## Finding the biaxial strain in the (001) plane that gives TiNb2Re (P2/m) a chosen minimum optical phonon frequency

The question now is at which biaxial strain in the (001) plane the minimum optical phonon frequency of TiNb2Re (P2/m) reaches 139 cm⁻¹, to within 1 cm⁻¹. I answer it with PBEsol calculations in the unnamed plane-wave code. For this question I work with the settings -2.4, -1.2, 0, +1.2 and +2.4 % only, because those are the ones at which a run can be done.

My first calculation is at 0 %. It gives 147 cm⁻¹. So far the result is too high, but one point alone does not show the direction. At -1.2 % I obtain 151 cm⁻¹. A linear estimate based on the last two runs points to about +2.4 %. At +2.4 %, the nearest available setting, the result is 139 cm⁻¹. This is near enough to 139 cm⁻¹, and the search is finished.

All the runs I went through are set out below in the order in which they were done.

| strain (%) | min. optical phonon at Γ (cm⁻¹) |
|---|---|
| 0 | 147 |
| -1.2 | 151 |
| 2.4 | 139 |